For HfC (rock salt), the biaxial strain in the (110) plane is to be found at which the mean nearest-neighbour distance comes to 2.25 Å ± 0.01 Å. Each setting is calculated with PBE in CP2K 2026.2. Calculations are available only at the following settings: -3, -1.5, 0, +1.5 and +3 %.

We begin at −1.5 %, which yields 2.28 Å.

The value so far is too high. Since stretching a crystal usually moves its atoms apart, the next run moves to −3 %, which gives 2.24 Å.

This value satisfies the tolerance, so the protocol stops at this point.

An exact value of 2.25 Å would, by interpolation, lie at about −2.63 %.